# Setting the formation energy of La2Se2O (P2_1/c) by varying the share of Se replaced by S

At what share of Se replaced by S does the formation energy of La2Se2O (P2_1/c) reach -2.6989 eV/atom, to within 0.0100 eV/atom? We answer this with PBEsol calculations in GPAW. Since calculations could be done at 0, 12.5, 62.5 and 100 % only, the question must be answered among these values.

Starting at 100 %, we find -2.7302 eV/atom. Too low at the outermost setting: the remaining candidates all lie on one side. Moving to 12.5 %, we obtain -2.5992 eV/atom. A linear estimate based on the last two results gives about 79 %. The closest setting available is 62.5 %, and there the result is -2.6645 eV/atom. Neither 62.5 % nor 100 % gives a result within the tolerance, although -2.6989 eV/atom lies between their results and the two are adjacent settings. The best we can report is 100 %, with -2.7302 eV/atom. A linear estimate places the target near 82 %.